### Picking out one of the molybdenum-doped crystals that contain vanadium by its substitution energy

Among 10 molybdenum-doped crystals that contain vanadium, we look for one with a substitution energy of -0.299 eV, within 0.060 eV. We calculate candidates one by one with PBEsol in VASP. The next table collects the change in volume per atom for each candidate, as found in earlier calculations.

```
candidate,crystal structure,defect,change in volume (%)
Sr3V2O8,R-3m,"Mo-doped, cell of 26 atoms",2.054
Zr3VC4,Pm-3m,"Mo-doped, cell of 32 atoms",0.305
V3Si,Pm-3n,"Mo-doped, cell of 32 atoms",0.594
V2N3,P-3m1,"Mo-doped, cell of 35 atoms",0.999
VWN2,Pmm2,"Mo-doped, cell of 32 atoms",-0.154
Nb2VCN2,P-6m2,"Mo-doped, cell of 24 atoms",1.034
Hf2V2SiGe,P4mm,"Mo-doped, cell of 24 atoms",0.612
V,bcc,"Mo-doped, cell of 32 atoms",0.522
VCu3S4,I-42m,"Mo-doped, cell of 32 atoms",0.659
VFeRu2,Heusler,"Mo-doped, cell of 32 atoms",0.758
```

Earlier results on molybdenum-doped crystals that contain vanadium point to a trend: where the change in volume per atom is larger, the substitution energy is mostly higher. This trend guides the choice.

We begin the search with Mo-doped Nb2VCN2 and obtain 0.569 eV.

The value is too high. Next comes Mo-doped V, whose change in volume per atom of 0.522 % is smaller, and it gives -0.339 eV.

That value matches the target, -0.299 eV, and the search ends after two runs.